# Screening crystals that contain titanium for a specified formation energy

Calculations with MACE-MPA-0 in MACE 0.3.16 were used to find, among 12 crystals that contain titanium, one whose formation energy is −0.77 eV/atom, within 0.10 eV/atom. One candidate was calculated at a time.

From earlier calculations, the following values of mean nearest-neighbour distance are available for the candidates:

```
candidate   structure  mean nearest-neighbour distance (Å)
Hf4TiO10         C2/m                                2.143
Hf3TiO8          Amm2                                1.998
TiPtSiP        P4/nmm                                2.588
TiZn2SiO6          R3                                1.868
Sr2TiSnO6        Amm2                                2.095
Ti3W3C2N4        P3m1                                2.121
ZrHfTiNbO8        I-4                                1.954
SrZrTiPbO6        I-4                                2.134
Ti4CN           I-4m2                                2.067
TiTa3C4          Cmmm                                2.209
TiTaSi2          Cmmm                                2.584
LaTi2AuO6      P4/mmm                                2.109
```

For crystals that contain titanium, a larger mean nearest-neighbour distance has been found in earlier results to go mostly with a higher formation energy. The choice was guided by this. A value of −2.81 eV/atom was obtained for Sr2TiSnO6, the first candidate. To bring the result up, TiTaSi2 was taken next, as its mean nearest-neighbour distance of 2.584 Å is larger. It gave −0.38 eV/atom. The result exceeded the target, and TiTa3C4, whose mean nearest-neighbour distance was 2.209 Å, was chosen for its smaller mean nearest-neighbour distance. It gave −0.75 eV/atom. The target of −0.77 eV/atom is met within the tolerance, so this crystal is the one that was sought.